### Finding a crystal with a given formation energy among crystals of space group Ama2 that contain selenium

The task is to find, among 9 crystals of space group Ama2 that contain selenium, a crystal whose formation energy is -0.727 eV/atom within 0.020 eV/atom. We use PBE in VASP and calculate one candidate after the other.

From earlier calculations we already know the volume per atom of every candidate. Here they are:

| candidate | volume per atom (Å³) |
|---|---|
| In2CdSe4 | 30.534 |
| SrCu2SnSe4 | 25.788 |
| ZnAl2Se4 | 24.924 |
| GaInAg2Se4 | 27.674 |
| Zn4TeSe2S | 24.101 |
| SrCu2PbSe4 | 26.040 |
| Li3PSeS3 | 20.704 |
| SrTiCu2Se4 | 24.616 |
| In2CdTe2Se2 | 34.047 |

For crystals of space group Ama2 that contain selenium, a larger volume per atom mostly goes with a higher formation energy, according to earlier results. This helps us decide which candidate to try.

We start with ZnAl2Se4. Its formation energy is -0.814 eV/atom.

The result is below the target. We therefore pick a crystal with a larger volume per atom, SrCu2PbSe4 (26.040 Å³), and get -0.643 eV/atom.

Drawing a straight line through the last two points, we expect the target at a volume per atom of about 25.492 Å³. We pick SrCu2SnSe4, whose volume per atom of 25.788 Å³ is nearest, and get -0.713 eV/atom.

This is within the tolerance, so this crystal is the one we were looking for.